**A target net spin moment per atom among crystals of the WC type**

The aim is to find, among 9 crystals of the WC type, one whose net spin moment per atom comes to 1.62 μB, within 0.03 μB. I ran SCAN in VASP for one candidate at a time. I took the crystal structures as relaxed with PBEsol and did not relax them again.

Each candidate's density of states near the Fermi level is known from earlier calculations and is given in the following table.

| candidate | DOS within 0.2 eV of the Fermi level (states/eV per atom) |
|---|---|
| CdCo | 0.7 |
| CoAg | 0.5 |
| FePt | 0.8 |
| FeNi | 0.7 |
| MgCo | 0.8 |
| CoCu | 0.5 |
| ZnCo | 0.6 |
| FeCu | 0.6 |
| FePd | 1.0 |

Earlier results show that, among crystals of the WC type, a higher density of states near the Fermi level mostly goes with a larger net spin moment per atom. This guided which candidate I tried next.

For the first candidate, CdCo, I obtained 0.92 μB. Since the result was too low, the next candidate needed a higher density of states near the Fermi level. I chose FePd, with 1.0 states/eV per atom, and got 1.62 μB. With this result within the tolerance, the search is over after two runs, and this is the crystal I was after.